Picking one of the crystals of space group P4/mmm by its elastic constant C11

We search 9 crystals of space group P4/mmm for one with an elastic constant C11 of 90.5 GPa, give or take 10.0 GPa, running PBEsol in VASP for one candidate at a time.

For each candidate, the volume per atom is already known from earlier calculations. The table collects these values.

<table>
<tr><th>candidate</th><th>volume per atom (Å³)</th></tr>
<tr><td>NiAg2Rh</td><td>14.258</td></tr>
<tr><td>HfWC2</td><td>11.061</td></tr>
<tr><td>TiRuCN</td><td>9.651</td></tr>
<tr><td>Al5CuWMo</td><td>14.414</td></tr>
<tr><td>Cd4Te3Se</td><td>25.966</td></tr>
<tr><td>GaInN2</td><td>11.194</td></tr>
<tr><td>HfIr</td><td>16.889</td></tr>
<tr><td>ZnNi</td><td>11.497</td></tr>
<tr><td>Nb2CN</td><td>10.741</td></tr>
</table>

For crystals of space group P4/mmm, earlier results link a larger volume per atom to a lower elastic constant C11 in most cases. That guides which candidate comes next.

The calculation for HfWC2, our first pick, gives 571.3 GPa. That is too high, so we move to a crystal with a larger volume per atom: Cd4Te3Se, at 25.966 Å³. It gives 90.0 GPa. The result meets the target of 90.5 GPa, so this crystal is the answer.